# Determination of the biaxial strain in the (001) plane that gives SnO2 (rutile) the required minimum direct gap

Calculations with TPSS in VASP are carried out at several settings of biaxial strain in the (001) plane in order to determine where the minimum direct gap of SnO2 (rutile) reaches 0.85 eV, within 0.01 eV. Runs can be carried out at -0.75, 0, +0.75 and +1.5 % only.

At −0.75 %, the starting point, the calculation returns 1.04 eV. At the extreme setting used first, the computed value is too high. The remaining settings lie on a single side, and +0.75 % is taken next. It gives 0.91 eV. Fitting a straight line to the two most recent runs gives an estimate of about +1.44 %. The nearest setting that can be used is +1.5 %, where the result is 0.85 eV. This is sufficiently close to 0.85 eV, and the search concludes at this point.